Which of the single layers that contain tellurium has the wanted band gap

Problem: which of 11 single layers that contain tellurium has a band gap of 0.609 eV, within 0.070 eV? The band gap is calculated with HSE06 in VASP 6.6.1, one candidate at a time.

Known mean nearest-neighbour distances of the candidates, from earlier calculations, are listed below.

| candidate | mean nearest-neighbour distance (Å) |
|---|---|
| InSnBiTe4 | 3.04 |
| Mo2Te3Se | 2.61 |
| GeTeSe | 2.64 |
| Mo2Te2SeS | 2.51 |
| Mo4Te5Se2S | 2.55 |
| W2TeS3 | 2.44 |
| InSiTeS2 | 2.31 |
| Ge2Bi2Te5 | 3.01 |
| In2Si2Te5S | 2.46 |
| In2Si2TeS5 | 2.27 |
| Mo4TeSe2S5 | 2.43 |

To choose the next candidate, use the trend seen earlier for single layers that contain tellurium: those with a larger mean nearest-neighbour distance mostly have a smaller band gap. The search begins with Mo4TeSe2S5, which gives 2.063 eV. Above the target: a larger mean nearest-neighbour distance is needed, and Ge2Bi2Te5, at 3.01 Å, gives 1.259 eV. That is too high, so a crystal with a larger mean nearest-neighbour distance comes next: InSnBiTe4, with a mean nearest-neighbour distance of 3.04 Å. It gives 0.603 eV. Match found. The search is complete after three runs.